Using PBEsol in the unnamed plane-wave code, we calculate the density of 12 crystals of space group Cmcm one at a time until one comes to 6.98 g/cm³, within 0.40 g/cm³. The mean atomic mass needs no new calculation. The values for all candidates are these:

| candidate | mean atomic mass (u) |
|---|---|
| Rb | 85 |
| AlCrB | 30 |
| Tl | 204 |
| FeB | 33 |
| Pt3Ge2 | 146 |
| Ag | 108 |
| Cu | 64 |
| HfN | 96 |
| Bi | 209 |
| HfSi2 | 78 |
| Cu2Au | 108 |
| MgSi | 26 |

For crystals of space group Cmcm, earlier results suggest that the density is mostly higher where the mean atomic mass is higher. We let this guide the search.

Ag goes first, with a density of 10.73 g/cm³.

Too high, so we move to a lower mean atomic mass and try Cu (64 u). Its result is 8.89 g/cm³.

To bring the result down, we choose FeB, whose mean atomic mass is lower at 33 u. The calculation gives 7.16 g/cm³.

This crystal meets the target of 6.98 g/cm³ within the tolerance, which ends the search after three runs.